At which strain along [001] under uniaxial stress does the minimum direct gap of AlInSbP (Pmm2) reach 0.35 eV within 0.01 eV? Determined by calculations with PBE in Quantum ESPRESSO. Prior structure relaxation: PBEsol. Only the settings -3, -2, -1 and 0 % are available for runs.

First run at 0 % gives 0.31 eV.

With the value from the extreme setting too low, the search moves inward to -1 %, which gives 0.35 eV. That matches 0.35 eV within tolerance, and the search stops here, after two runs.